At which biaxial strain in the (010) plane does the band gap of CaCO3 (Pnma) come to 4.75 eV, within 0.01 eV? PBE calculations in VASP 6.6.1 were used to find out. No runs could be made outside the settings -1, 0, +1 and +2 %.

The starting point was 0 %. The result was 4.71 eV. This was too low. With only one run, the direction was not yet known, so a second run was made at +2 %. It gave 4.64 eV. A straight-line estimate through the last two results gave roughly −1.1 %. Rounded to the nearest available setting, −1 %, this yielded 4.75 eV. This satisfied the target value, 4.75 eV, within the tolerance. The search was stopped after three runs.